### Finding a target Debye temperature among crystals of space group P3m1 that contain carbon

Which of 12 crystals of space group P3m1 that contain carbon has a Debye temperature of 278 K, within 20 K? The Debye temperature is calculated with PET-OMat-S in UPET, one candidate at a time. The table below gives the volume per atom of every candidate. These values come from earlier calculations.

| candidate | volume per atom (Å³) |
|---|---|
| Ge4SnC | 21.812 |
| ZrGeSnC | 20.180 |
| Ti4MoAs4C | 15.511 |
| Si4Ge5Sn2C | 22.275 |
| VSi3C4 | 10.784 |
| HfWC | 14.135 |
| TiVC | 11.979 |
| Ti2VCN2 | 9.484 |
| VMo7C4 | 12.385 |
| HfCrC | 12.983 |
| NbMo2CN2 | 10.605 |
| HfMoC | 14.184 |

Among crystals of space group P3m1 that contain carbon, earlier results link a larger volume per atom to a lower Debye temperature in most cases. This guides the search.

The first candidate is NbMo2CN2. Its Debye temperature comes out at 712 K.

Too high. The next candidate should have a larger volume per atom. ZrGeSnC, at 20.180 Å³, gives 287 K.

The crystal matches the target within the tolerance. The search ends.